## Finding a specified density among crystals of space group Pm-3m that contain sulfur

The question is which of 9 crystals of space group Pm-3m that contain sulfur has a density of 4.1 g/cm³, within 0.1 g/cm³. We calculate the density for one candidate at a time, with PBE in GPAW 26.7.0. For every candidate, the mean atomic mass is known beforehand. It is given in the following table.

```
candidate  mean atomic mass (u)
Mg3ZnS4                    33.3
Pb4SeS3                   125.5
Ge4TeS3                    64.3
S                          32.1
Mg3PbS4                    51.0
Ba3SrS4                    78.5
SrCa3S4                    42.0
Sn4Se3S                    93.0
Ge4Te3S                    88.2
```

For crystals of space group Pm-3m that contain sulfur, earlier results indicate that the density is mostly higher when the mean atomic mass is higher. The next candidate is chosen with this in mind.

We start with Ge4Te3S and obtain a density of 5.8 g/cm³. We are above the target and go to a lower mean atomic mass: the calculation for Mg3PbS4, with a mean atomic mass of 51.0 u, yields 4.1 g/cm³. Hence this crystal is the one we set out to find, and the search ends.